# Finding the biaxial strain in the (111) plane that gives Si (diamond) a chosen maximum zone-centre phonon frequency without LO shift

For Si (diamond), which biaxial strain in the (111) plane gives a maximum zone-centre phonon frequency without LO shift of 499.9 cm⁻¹, within 1.0 cm⁻¹? We answer this with calculations in Quantum ESPRESSO 7.5, using revPBE. Only the settings -1.5, 0, +1.5 and +3 % are available for calculation.

Starting at 0 %, we obtain 501.9 cm⁻¹. This is above the target. With only one result, the direction is not yet known, so a second run at +1.5 % is needed. It yields 496.4 cm⁻¹. No available setting meets the tolerance. The neighbouring settings 0 % and +1.5 % give results on either side of 499.9 cm⁻¹, and the closest is 0 %, at 501.9 cm⁻¹. Interpolating linearly between them, the target would be reached at roughly +0.5 %.